The target was an electron affinity of 3.62 eV, with a tolerance of 0.10 eV, and the candidates were 13 films with (110) faces. Each run used PBE+D3(BJ) in GPAW and covered a single candidate. The structures used here had first been relaxed with a different method, PBEsol.

Earlier calculations had given the band gap for every candidate. These values are collected in the following table.

| candidate | crystal structure | film | band gap (eV) |
|---|---|---|---|
| NaI(110) | rock salt | 4.5 Å | 3.474 |
| GaP(110) | zinc blende | 3.8 Å | 1.923 |
| InP(110) | zinc blende | 12.5 Å | 1.132 |
| Mg2Sn(110) | antifluorite | 4.8 Å | 0.530 |
| ZnSe(110) | – | 12 Å, Se at the surface | 1.787 |
| SiO2(110) | C222_1 | 4.3 Å | 5.512 |
| KF(110) | rock salt | 11.3 Å | 4.697 |
| Zn2GeO4(110) | I-42d | 12.6 Å | 2.061 |
| BeSe(110) | zinc blende | 10.9 Å | 2.332 |
| GaCuSe2(110) | I-42d | 7.9 Å | 1.163 |
| Mg2Si(110) | antifluorite | 4.5 Å | 0.521 |
| MgSiN2(110) | I-42d | 9.8 Å | 2.665 |
| GeO2(110) | rutile | 12.5 Å | 1.378 |

Earlier data on films with (110) faces showed a larger band gap mostly paired with a smaller electron affinity. The next candidate was chosen with this in mind.

1. The first candidate was GaCuSe2(110), whose electron affinity came out as 3.95 eV.
2. Being too high, the result led to the choice of GeO2(110), a crystal with a larger band gap of 1.378 eV, which yielded 6.40 eV.
3. For GeO2(110), the result went the wrong way despite the rule of thumb. Clearly band gap was not all that mattered, and the search continued. Since the last result was too high, a candidate with a larger band gap was taken. For KF(110) (4.697 eV), 0.90 eV was obtained.
4. From the last two results, a linear estimate gave a band gap of about 3.056 eV. Of those not yet calculated, MgSiN2(110) was nearest at 2.665 eV. It gave 2.65 eV.
5. Treating the last two results as lying on a straight line suggested a band gap of about 1.539 eV, so ZnSe(110), with 1.787 eV, was calculated next, yielding 3.86 eV.
6. The linear estimate from the last two runs was a band gap of about 1.961 eV. Among the crystals left, GaP(110), at 1.923 eV, was nearest, and its calculation gave 3.57 eV.

With 3.57 eV, GaP(110) met the target of 3.62 eV, after six runs.